# Worked example: the pressure at which ReMoSe3S (P3m1) reaches a given volume per atom

The task is to find the pressure at which ReMoSe3S (P3m1) has a volume per atom of 18.213 Å³, within 0.060 Å³. Each trial is a PBE+D3(BJ) calculation in VASP. The calculations can be carried out only at the following settings: 0, 1, 2 and 4 GPa.

The opening run is made at 0 GPa, and it returns 18.916 Å³. Our value is too high at this stage. Since pressure lowers the volume per atom, the next setting to try is 1 GPa, and it gives 18.541 Å³.

Drawing a straight line through the two most recent results, we expect the target near 1.9 GPa. We therefore run at 2 GPa, the closest setting to hand, and obtain 18.232 Å³. This is within the tolerance, so the search stops here.